This search looked for the biaxial strain in the (001) plane at which YSc4InN6 (Amm2) had an in-plane stress of 2.2 GPa, within 0.5 GPa. All runs used r2SCAN in VASP. Only the settings -2.4, -1.2, +1.2 and +2.4 % were accessible to the calculations.

A first run was made at -1.2 %. It gave -2.6 GPa.

So far the value had been too low. It is established that more stretching needs more tensile stress, so +1.2 % was chosen for the next run, and it gave 2.4 GPa.

This was within the tolerance, and the search ended there.